In this example, the biaxial strain in the (100) plane is sought at which the band gap of YCuSe2 (P2_1/c) reaches 0.943 eV, within 0.020 eV. The question is answered by calculations with PBEsol in VASP 6.6.1. Calculations can be run only at the following settings: -3, -1.5, 0, +1.5 and +3 %.

The first run is made at 0 %, and a value of 0.832 eV is obtained.

So far the value is too low. One run is not enough to show which way to go, so the calculation is repeated at +3 %, giving 0.619 eV.

By a linear estimate through the last two points, about -1.6 % would be needed. The run is therefore made at -1.5 %, the nearest available setting, and gives 0.945 eV.

The target is therefore met within the tolerance, and the search ends here after three runs.